To settle which biaxial strain in the (001) plane yields an in-plane stress of −0.7 GPa for Cd7Te4Se2S (Cm), within 0.1 GPa, a series of PBE calculations was run in VASP. Because runs can only be performed at -1.6, -0.8, +0.8 and +1.6 %, the question comes down to choosing among these settings.

To begin with, a run at +0.8 % gives 0.3 GPa.

So far the result is too high. Physics offers a guide here: more stretching needs more tensile stress. Following that hint, the next run uses −0.8 % and yields −0.3 GPa.

Fitting a straight line to the last two points puts the target near −1.87 %. At −1.6 %, the nearest setting available, the result is −0.7 GPa.

This result is close enough to the target of −0.7 GPa, and the search stops.

For reference, all of these runs are collected here in the sequence in which they were made.

| strain (%) | in-plane stress (GPa) |
|---|---|
| 0.8 | 0.3 |
| −0.8 | −0.3 |
| −1.6 | −0.7 |